Hunting through crystals of space group I4mm for a target Drude plasma energy

The task: find among 8 crystals of space group I4mm one whose Drude plasma energy is 5.5 eV, within 0.1 eV. I worked through the candidates one at a time with PBEsol in Quantum ESPRESSO. I started from earlier calculations, which provide the Fermi velocity of every candidate, as listed below.

| candidate | mean Fermi velocity (×10⁵ m/s) |
|---|---|
| TaWMo | 8.3 |
| TiTaMo | 3.2 |
| NbVMo | 4.6 |
| VSiGe | 4.9 |
| TaNbMo | 5.3 |
| TaSiGe | 7.7 |
| TiNbMo | 3.3 |
| NbWMo | 8.1 |

Among crystals of space group I4mm, earlier results suggest that a higher Fermi velocity mostly goes with a higher Drude plasma energy. That gave me a way to choose.

First up is NbWMo, with a Drude plasma energy of 7.3 eV. That is too high, so next comes a crystal with a lower Fermi velocity: NbVMo, with 4.6 ×10⁵ m/s. It gives 6.7 eV. Since the value is too high, I chose TiTaMo, with a Fermi velocity of 3.2 ×10⁵ m/s, which is lower. The result is 5.5 eV. This is the crystal I was looking for, and the search ends after three runs.